Calculations with PBEsol in VASP 6.6.1 are used to determine the strain along [001] under uniaxial stress at which the effective electron mass of Ca3Mn2O7 (Cmc2_1) equals 0.59 mₑ, within 0.01 mₑ. It is assumed that runs are possible at -1.5, 0, +1.5 and +3 % and at no other settings.

The search is begun at +3 %, where 1.38 mₑ is found. A result that is too high was obtained at the extreme setting used first. Hence only the settings on the remaining side need be considered. With +1.5 %, the value 1.36 mₑ is found.

A further step in the same direction is needed. At -1.5 %, the calculation gives 0.59 mₑ. The result agrees with the target within the tolerance, so the search is stopped after three runs.